## Screening crystals that contain silicon for a target longitudinal speed of sound

Using GFN1-xTB in tblite 0.8.0, I calculate the longitudinal speed of sound of 11 crystals that contain silicon one at a time until one reaches 5.44 km/s within 0.10 km/s. For each candidate, the mean nearest-neighbour distance from earlier calculations is:

```
candidate,structure,mean nearest-neighbour distance (Å)
Si7GeSn2,Imm2,2.4526
Si4GeSn,Pmma,2.4459
Si4Ge5Sn,R3m,2.4674
Si5GeSnC3,Cm,2.0252
Si5PbN8,R-3m,1.8742
Si6SnPb,P-42m,2.4823
HfSi5N8,R-3m,1.8587
Si9Ge2Sn,Fmm2,2.4253
Si5Ge8Sn3,Cm,2.4726
Co3PdSi4,R3,2.4095
Si2Ge2Sn,R3m,2.4941
```

For crystals that contain silicon, earlier results link a larger mean nearest-neighbour distance to a lower value of longitudinal speed of sound in most cases. I pick candidates with this in mind. First I calculate Si2Ge2Sn and get 4.94 km/s. That is too low, so I take a crystal with a smaller mean nearest-neighbour distance next: Si9Ge2Sn, whose mean nearest-neighbour distance is 2.4253 Å. It gives 6.27 km/s. A straight line through the last two results puts the target at a mean nearest-neighbour distance of about 2.4682 Å. Of the candidates left, Si4Ge5Sn (R3m) comes nearest, with 2.4674 Å, and it gives 5.31 km/s. A linear estimate from the last two results gives a mean nearest-neighbour distance of roughly 2.4617 Å. The closest remaining candidate is Si7GeSn2 (2.4526 Å), which yields 5.92 km/s. I did not find a suitable crystal. Based on the results and the guiding rule, the target of 5.44 km/s calls for a mean nearest-neighbour distance between 2.4526 Å and 2.4674 Å, and the candidates not yet computed all lie outside that range. Over four runs, the closest result was for Si4Ge5Sn (R3m), with 5.31 km/s.